The task is to determine the biaxial strain in the (0001) plane that brings the density of WS2 (R3m) to 7.784 g/cm³ ± 0.030 g/cm³, by calculations with rev-vdW-DF2 in VASP 6.6.1. No setting other than -2.4, -1.2, 0, +1.2 and +2.4 % is available for a run.

The search begins at 0 %, which gives 7.643 g/cm³. So far the result is too low. It is known that stretching a crystal usually lowers its density. The search therefore moves to -1.2 %, which gives 7.774 g/cm³. The search ends here, after two runs. The result is within the tolerance.